For Au2HgSn (P-6m2), a volume per atom of 21.600 Å³ is wanted, within 0.020 Å³. The pressure that gives it is found from LDA calculations in VASP 6.6.1. Runs are possible only at 0, 0.5, 1 and 2 GPa.

The search is started at 0 GPa. The result is 21.703 Å³.

1 GPa is chosen next. The reason is that the current value is too high and pressure lowers the volume per atom. The run at 1 GPa gives 21.487 Å³.

The last two runs are joined by a straight line. It meets the target at about 0.48 GPa. At 0.5 GPa, the nearest setting, 21.593 Å³ is found.

The result is close enough to 21.600 Å³, and the search is complete.